To find out which pressure gives K4NaCl5 (I4/m) a lattice parameter a of 9.3374 Å, within 0.0400 Å, we carry out a series of PBE calculations in VASP. Calculations are available only at the following settings: 0, 2, 4 and 8 GPa.

We begin at 0 GPa and obtain 9.8688 Å.

The value so far is too high. Since pressure usually shortens the lattice parameters, the next setting to try is 2 GPa, which gives 9.5706 Å.

Drawing a straight line through the two most recent results, the target lies at roughly 3.6 GPa. At the nearest setting, 4 GPa, the result is 9.3633 Å.

This is within the tolerance, so the search ends here after three runs.

Each run mentioned above appears in the table that follows, listed in the sequence in which it was made.

| pressure (GPa) | a (Å) |
|---|---|
| 0 | 9.8688 |
| 2 | 9.5706 |
| 4 | 9.3633 |